At which pressure does the band gap of LiF (zinc blende) come to 11.7 eV, within 0.2 eV? PBE calculations in the unnamed plane-wave code were used to find out. Runs were restricted to -2, -1, 0, 3, 7, 15, 30, 50, 75 and 100 GPa.

The search started at 0 GPa, which gave 7.7 eV. The first value was below the target. A probe at 3 GPa was made next and yielded 7.9 eV. A straight-line estimate through the last two results gave roughly 60.0 GPa. Rounded to the nearest available setting, 50 GPa, this yielded 10.3 eV. The last two runs, joined by a straight line, indicated about 77.4 GPa. At 75 GPa, the closest available, the result was 11.1 eV. A straight line through the last two runs reached the target at about 93.8 GPa. The nearest available setting was 100 GPa, which gave 11.8 eV. The result met the target of 11.7 eV within the tolerance, so no further runs were made.